This search seeks the biaxial strain in the (001) plane for which TaVO5 (Pmc2_1) has a minimum direct gap of 1.85 eV, with a tolerance of 0.02 eV. Each run is a PBEsol calculation performed in CP2K. Calculations are available only at the following settings: 0, +1.5, +3 and +4.5 %.

A first calculation is made at 0 % and returns 1.94 eV.

The first run used the extreme setting, and the value it gave is too high. Only settings on one side of the range remain, so +1.5 % is tried next. It gives 1.85 eV. The result lies within the tolerance, so the search is concluded.